## Screening tin-doped crystals for a specified substitution energy

To find which of 13 tin-doped crystals reaches a substitution energy of 1.0 eV within 0.2 eV, the substitution energy is calculated for one candidate after another with PET-OMat-S in UPET 0.3.1.

Earlier calculations give the distance to the site's neighbours of each candidate:

| candidate | crystal structure | defect | mean distance to neighbours (Å) |
|---|---|---|---|
| Au4PbBi | I-4m2 | Sn-doped, −0.8% biaxial strain in the (001) plane, cell of 24 atoms | 3.3800 |
| AlGa2InO6 | R3 | Sn-doped, cell of 40 atoms | 2.1165 |
| Al2O3 | R-3 | Sn-doped, cell of 40 atoms | 2.0645 |
| Al3InAs3P | Cm | Sn-doped, cell of 32 atoms | 2.6454 |
| Zr2TaC2N | I4/mmm | Sn-doped, cell of 30 atoms | 2.3288 |
| AlPt | P2_13 | Sn-doped, cell of 32 atoms | 2.7329 |
| In4BSb3As2 | R3m | Sn-doped, cell of 30 atoms | 2.8334 |
| TaPO5 | C2/c | Sn-doped, cell of 28 atoms | 1.9413 |
| YSi3 | I4/mmm | Sn-doped, cell of 32 atoms | 2.7529 |
| InBiS3 | – | Sn-doped, sheet, cell of 35 atoms | 2.6690 |
| GeSb2Te4 | R-3m | Sn-doped, cell of 28 atoms | 3.1292 |
| La2TiBiO6 | R3 | Sn-doped, cell of 40 atoms | 2.0637 |
| In4SbAsP2 | Cm | Sn-doped, cell of 32 atoms | 2.8088 |

Earlier results for tin-doped crystals show that those with a larger distance to the site's neighbours mostly have a lower substitution energy. This guides the choice.

For Sn-doped Au4PbBi, the first candidate, the substitution energy comes out as 0.1 eV. To bring the value up, Sn-doped In4BSb3As2 is taken next, with a smaller distance to the site's neighbours of 2.8334 Å. It gives 0.1 eV. Too low. The next choice is Sn-doped InBiS3, whose distance to the site's neighbours is smaller at 2.6690 Å. It yields 0.6 eV. From the last two points, a linear estimate points to a distance to the site's neighbours of roughly 2.5375 Å. Sn-doped Al3InAs3P, with 2.6454 Å, is the nearest candidate left. Its result is 0.7 eV. The value is below the target, so Sn-doped AlGa2InO6 comes next. Its distance to the site's neighbours, 2.1165 Å, is smaller, and its result is 1.0 eV. It matches the target of 1.0 eV. Search complete after five runs.